### Searching among films that contain tantalum for a crystal with a chosen surface energy

Which of 16 films that contain tantalum has a surface energy of 1.69 J/m², to within 0.09 J/m²? The surface energy is calculated for one candidate after another with MACE-MPA-0 in MACE 0.3.16. Each candidate's mean nearest-neighbour distance, taken from earlier calculations, appears in the following table.

| candidate | crystal structure | film | mean nearest-neighbour distance (Å) |
|---|---|---|---|
| TaIr3(111) | Cu3Au type | 4.5 Å | 2.636 |
| TaIrSi(010) | Pnma | 5.7 Å | 2.450 |
| TiTaO4(010) | Cmmm | 10.2 Å | 1.970 |
| TaWSi4(100) | C2/m | 12.0 Å | 2.589 |
| TaNbP2(010) | Pc | 14.1 Å | 2.472 |
| LaTaSi2O8(100) | I-4m2 | 6.9 Å | 1.743 |
| TaWMo(11-20) | P3m1 | 6.8 Å | 2.728 |
| TaAlO4(001) | C2/m | 18.6 Å | 1.881 |
| YTaO4(010) | P2/c | 5.4 Å | 1.957 |
| TiTaAl6(010) | C2/m | 3.8 Å | 2.671 |
| TaNb2C3(001) | I4/mmm | 13.4 Å | 2.180 |
| YTaSi2(010) | Pmc2_1 | 15.9 Å | 2.582 |
| TaVN2(100) | Imm2 | 5.7 Å | 1.972 |
| TiTaSi3Ge(100) | C2 | 8.4 Å | 2.577 |
| TaP4(001) | C2/c | 11.1 Å | 2.255 |
| TaNb3O8(010) | Cmmm | 10.4 Å | 1.980 |

Among films that contain tantalum, a larger mean nearest-neighbour distance has mostly gone with a higher surface energy in earlier results, and the choice here follows this.

Starting with TaAlO4(001), the calculation gives 0.77 J/m². Too low. Next is TaP4(001), whose mean nearest-neighbour distance of 2.255 Å is larger, with a result of 0.96 J/m². Since the result is too low, TiTaSi3Ge(100) is chosen next for its larger mean nearest-neighbour distance of 2.577 Å, and it gives 1.75 J/m². This crystal is the one that was looked for, and the search ends here.